The task is to find a biaxial strain in the (0001) plane for Ti6CrAlC4 (P-6m2). At that biaxial strain in the (0001) plane, the mean nearest-neighbour distance should be 2.234 Å, within 0.001 Å. Calculations with MACE-MPA-0 in MACE answer this. The settings at which a calculation may be performed are restricted to -0.5, 0, +0.5 and +1 %.

The first run is at 0 %. It gives 2.230 Å. So far the result was too low. It is known that stretching a crystal usually moves its atoms apart. That pointed to +0.5 % as the next setting. The run gave 2.234 Å. The value is close enough to the target. No further runs are needed.